## Matching a required minimum direct gap within crystals of three elements

Among 13 crystals of three elements, a crystal with a minimum direct gap of 2.36 eV (tolerance 0.20 eV) is sought. Candidates are calculated one after the other with G0W0@PBE using VASP 6.6.1. The crystal structures were relaxed beforehand with PBEsol.

The following table gives the mean atomic mass, already known, for every candidate.

| candidate | structure | mean atomic mass (u) |
|---|---|---|
| KNbO3 | P4mm | 36.0 |
| B3SbO6 | C2 | 25.0 |
| ZnHgS2 | P6_3mc | 82.5 |
| Si3CO8 | Cmmm | 18.7 |
| KHO | R3m | 18.7 |
| Sc4InN5 | I4/m | 36.5 |
| NbAlO4 | C2/m | 30.6 |
| InAsO4 | I4_1/a | 42.3 |
| Si3GeO8 | Immm | 23.7 |
| ZrSiO4 | F-43m | 30.6 |
| Sc5InN6 | P4/mmm | 35.3 |
| B2SbP | R3m | 43.6 |
| NaGaH4 | P4_2/nmc | 16.1 |

The choice is guided by earlier results for crystals of three elements, in which the minimum direct gap is mostly smaller where the mean atomic mass is higher.

Starting with B3SbO6, the result is 6.36 eV. The value exceeds the target. Next, B2SbP is chosen for its higher mean atomic mass (43.6 u), and 2.19 eV is obtained. B2SbP meets the target with 2.19 eV, after two runs.